# Finding the strain along [111] under uniaxial stress that gives AlFeCo2 (Heusler) the uniaxial stress I want

The question is at which strain along [111] under uniaxial stress the uniaxial stress of AlFeCo2 (Heusler) reaches -2.6 GPa, within 0.4 GPa, and SevenNet-0 calculations in SevenNet are used to find it. The calculations can only be done at -1.5, -0.75, +0.75 and +1.5 %, not at values in between.

At +0.75 %, the first result is 1.7 GPa. At this point the result is too high. We know that more stretching needs more tensile stress, so the search moves to -1.5 %, and that run gives -3.9 GPa.

A linear estimate from the last two results points to roughly -0.98 %. Running at -0.75 %, the nearest setting to that, gives -1.8 GPa. The search ends without a match. Between -1.5 % and -0.75 %, two adjacent settings, the result passes through -2.6 GPa, but neither falls within the tolerance. The nearer of the two is -0.75 %, giving -1.8 GPa, and a linear estimate places the target near -1.04 %.

Putting the runs together in the order they were made gives the following table.

```json
[
  {"strain (%)": 0.75, "uniaxial stress (GPa)": 1.7},
  {"strain (%)": -1.5, "uniaxial stress (GPa)": -3.9},
  {"strain (%)": -0.75, "uniaxial stress (GPa)": -1.8}
]
```